We want to find the biaxial strain in the (0001) plane at which the mean nearest-neighbour distance of Ca5ZnO6 (P-6m2) reaches 2.237 Å, within 0.001 Å. We answer this with calculations using PBE in Quantum ESPRESSO. The runs are limited to -1.5, 0, +1.5 and +3 %.

The first run is at +3 %. It gives 2.249 Å. It is known that stretching a crystal usually moves its atoms apart. The current value is too high, so the next setting was +1.5 %. This run gave 2.243 Å. From the last two runs, a straight line puts the target near 0.0 %. We use 0 %, which is nearest. This gives 2.237 Å. So the target of 2.237 Å is met within the tolerance. It took three runs.